Out of 12 films that contain oxygen, we want the one with an electron affinity of 2.57 eV, within 0.20 eV. Candidates are calculated in turn with PBEsol, using VASP. We used structures already relaxed with PBE and did not relax them again. For each candidate, the band gap is already known from earlier calculations, as listed here.

\begin{tabular}{lrrr}
\hline
candidate & crystal structure & film & band gap (eV) \\
\hline
MgV2O6(010) & C2/m & 6.9 Å & 2.789 \\
TaNO(001) & P2\_1/c & 5.2 Å & 1.788 \\
ZrTiO4(001) & P2\_1 & 10.3 Å & 2.634 \\
Rh2O3(0001) & R-3c & 18.7 Å & 0.406 \\
GeO2(001) & P4\_2/mnm & 4.4 Å & 0.464 \\
LiAlO2(11-20) & R-3m & 5.7 Å & 3.511 \\
ZnO(11-20) & wurtzite & 9.9 Å & 1.177 \\
SnO2(0001) & P3\_221 & 6.4 Å & 1.401 \\
HfO2(001) & P2\_1/c & 5.3 Å & 4.219 \\
Si2SnO6(001) & C2/c & 10.2 Å & 1.366 \\
ZnBeO2(110) & I-42d & 9.1 Å & 2.599 \\
SiO2(0001) & P3\_221 & 7.3 Å & 3.376 \\
\hline
\end{tabular}

In earlier results for films that contain oxygen, the electron affinity was mostly smaller where the band gap was larger. This tells us which candidate to try next. Starting with SnO2(0001), we get 6.65 eV. Too high, which points to a larger band gap. LiAlO2(11-20), at 3.511 eV, gives 2.54 eV. This is the crystal we were after, found after two runs.